# Searching crystals of space group R-3m that contain silicon for a chosen bulk modulus

Using MACE-MPA-0 in MACE 0.3.16, we calculate the bulk modulus of 11 crystals of space group R-3m that contain silicon one at a time until one reaches 171.2 GPa, within 3.0 GPa. Earlier calculations give the formation energy of each candidate, as listed in the following table.

```
candidate   formation energy (eV/atom)
CoIrSi4                         -0.476
Nb2NiRuSi2                      -0.137
CoNiSi2Ge2                      -0.291
TiTaSi2                         -0.301
MgSiAs2                         -0.138
Fe2Co4SiPb                      -0.005
Nb2NiIrSi2                      -0.218
Mn2GaCo4Si                      -0.355
VNiSi4                          -0.236
Si5CN8                          -0.374
Co3Ru2Si10                      -0.395
```

Earlier results for crystals of space group R-3m that contain silicon show that those with a higher formation energy mostly have a lower bulk modulus. This trend guides the choice among the candidates.

The first candidate is CoIrSi4, and its bulk modulus comes out as 174.8 GPa.

This is too high, so a crystal with a higher formation energy is chosen next: Co3Ru2Si10, with a formation energy of -0.395 eV/atom. It gives 173.2 GPa.

The search thus ends with this crystal, which matches the target of 171.2 GPa within the tolerance. In total it took two runs.